Locating a wanted longitudinal speed of sound among crystals that contain germanium

Calculations with PET-OMat-S in UPET 0.3.1 search 12 crystals that contain germanium for a longitudinal speed of sound of 6.5 km/s, within 0.1 km/s, one candidate at a time. The table below lists the mean atomic mass of each candidate, which is already known.

| candidate | mean atomic mass (u) |
|---|---|
| Si8GeSn2C (Cm) | 46 |
| Ni2PtRuSi2Ge2 (P1) | 77 |
| Ti8Si7Ge (Pmmm) | 41 |
| Ge2SnPbAs2P2 (Cm) | 85 |
| Fe9Pt2Ge (Cmmm) | 80 |
| Si3Ge5SnPb (Cm) | 77 |
| Si4Ge3Sn (P-43m) | 56 |
| ZnAg2GeTe4 (I-4) | 108 |
| VCo6Ge6 (P6/mmm) | 65 |
| Si3Ge2Sn (Cm) | 58 |
| Ti2V2Si3Ge (Pm) | 44 |
| ZrHfSiGe (P2_1/m) | 93 |

Among crystals that contain germanium, a higher mean atomic mass mostly goes with a lower longitudinal speed of sound, as earlier results show. The search uses this to pick candidates.

For the first candidate, Ge2SnPbAs2P2, the calculation gives 3.4 km/s. That is too low, so the next candidate has a lower mean atomic mass: Ti8Si7Ge, at 41 u. It gives 6.5 km/s. The search therefore ends with this crystal, after two runs.